### Locating the strain along [001] under uniaxial stress at which AlInP2 (P-4m2) attains a target volume per atom

The aim is to find the strain along [001] under uniaxial stress that brings the volume per atom of AlInP2 (P-4m2) to 23.642 Å³ with a tolerance of 0.010 Å³. Calculations are carried out at the PBE level in SIESTA. The settings considered here are limited to -3, -2, -1 and 0 %.

An initial run at 0 % yields 23.716 Å³. The present value is too high. Because stretching a crystal usually gives it more volume, the appropriate next setting is -2 %, and this yields 23.563 Å³. A linear estimate from the two latest runs gives approximately -1.0 %. Running at the nearest available setting, -1 %, yields 23.640 Å³. The target is reproduced within the tolerance, and the search terminates at this point.